For ZrTiO4 (I4_1md), the aim is a lattice parameter a of 6.582 Å, within 0.007 Å. The question is what pressure gets there, and PBEsol calculations in VASP answer it. Not every setting is open to calculation. Runs can be carried out at 0, 3, 6, 9 and 12 GPa only.

Starting at 0 GPa, the calculation gives 6.684 Å. It is well established that pressure usually shortens the lattice parameters. Given that the current value is too high, 6 GPa is the natural next choice, and it yields 6.611 Å. A linear estimate puts the target at about 8.4 GPa. With 9 GPa as the closest available setting, the calculation returns 6.578 Å. That meets the target within the tolerance, so no further runs are needed.

For reference, the following table collects each run from the account above, in the order it was done.

| pressure (GPa) | a (Å) |
|---|---|
| 0 | 6.684 |
| 6 | 6.611 |
| 9 | 6.578 |